Finding the pressure that gives AlGa2P3 (Cm) a chosen lattice parameter a

The target is a lattice parameter a of 14.27 Å for AlGa2P3 (Cm), within 0.01 Å, and the variable to adjust is the pressure. Each run was a calculation with PBEsol+D3 in GPAW. The calculations were limited to the settings 0, 1, 2, 3 and 4 GPa. Any answer therefore refers to one of these values rather than to a point in between.

I started at 2 GPa, which gives 14.23 Å. It is known that pressure usually shortens the lattice parameters. As the result up to this point was too low, this pointed towards 0 GPa, which gave 14.32 Å. The last two runs, joined by a straight line, point to about 1.1 GPa. At 1 GPa, the closest setting to that, the value is 14.28 Å. This lies close enough to the target of 14.27 Å, and the search was therefore stopped after three runs.